**Ta3SeI7 (P6_3mc): which pressure gave the lattice parameter a we were after**

We used the unnamed code with PBE+D3(BJ) to work out which pressure gave Ta3SeI7 (P6_3mc) a lattice parameter a of 7.364 Å, allowing 0.010 Å either way. Only the settings 0, 2, 4 and 8 GPa are admissible for the calculations.

We opened with a run at 0 GPa. It returned 7.531 Å. Since pressure usually shortens the lattice parameters, and our value was too high, we went to 2 GPa next. It came out at 7.443 Å.

We drew a straight line through the last two points, which hit the target near 3.8 GPa. We ran at 4 GPa, the closest setting we had, and got 7.370 Å. This result was close enough to the target of 7.364 Å, and the search ended after three runs.

The table below lists every run described above, in the order they were made.

| pressure (GPa) | a (Å) |
|---|---|
| 0 | 7.531 |
| 2 | 7.443 |
| 4 | 7.370 |